We require the pressure that brings the volume per atom of LuYAl2O6 (I-42m) to 10.179 Å³ (tolerance 0.040 Å³). Runs were made with the unnamed plane-wave code at the PBE+SOC level. Runs are limited to 0, 5, 10, 15 and 20 GPa, and no intermediate settings are available.

At 5 GPa the result is 9.955 Å³. With the current result too low, the search moves to 0 GPa, because pressure lowers the volume per atom. The new value is 10.203 Å³. That lies within tolerance, and no further runs are needed. For exactly 10.179 Å³, interpolation between the runs gives a setting of about 0.48 GPa.